The question is at which number of layers the band gap of MoSeS (P-3m1) reaches 0.91 eV, within 0.05 eV. We answer it with vdW-DF-cx calculations in SIESTA. The calculations used structures that had first been relaxed with PBE+D3(BJ). For this question, only the settings 1, 2, 3 and 5 layers are open to us in the runs.

We begin with 3 layers, which yields 0.75 eV. Too low. To learn the direction, we make a second run at 5 layers, which yields 0.68 eV. The direction was wrong. We therefore go to 1 layer, on the opposite side, and obtain 1.69 eV. The runs at 1 layer and 3 layers lie on either side of the target. A run at 2 layers, between them, gives 0.92 eV. That meets the target of 0.91 eV: at 2 layers the result is 0.92 eV. The search took four runs.